The task: among 10 crystals of space group Cm, find one with a shear modulus of 37.63 GPa, give or take 2.00 GPa. Each candidate is calculated separately with SevenNet-l3i5, using SevenNet 0.13.0.

Here is the mean nearest-neighbour distance of each candidate, taken from earlier calculations.

| candidate | mean nearest-neighbour distance (Å) |
|---|---|
| Si5Ge3Sn4 | 2.50 |
| Bi3Sb5 | 2.97 |
| Ta2Nb4S15 | 2.40 |
| Ti7NiSi8 | 2.45 |
| Al5CoCu | 2.51 |
| NbW4MoC6 | 2.19 |
| Ge5Te3SeS | 2.67 |
| Ga2In4As5P | 2.56 |
| Mg3Cd2Te3Se2 | 2.69 |
| Hf6Co3NiSi6 | 2.45 |

Earlier results for crystals of space group Cm show that those with a larger mean nearest-neighbour distance mostly have a lower shear modulus. We use this to guide the choice.

Starting with Ge5Te3SeS, we get 12.42 GPa.

Since the result is too low, Ga2In4As5P comes next. Its mean nearest-neighbour distance of 2.56 Å is smaller. The calculation gives 26.03 GPa.

Being below the target, the result points to a smaller mean nearest-neighbour distance. For Al5CoCu (mean nearest-neighbour distance 2.51 Å), the calculation gave 39.00 GPa.

So this crystal is the one we were looking for.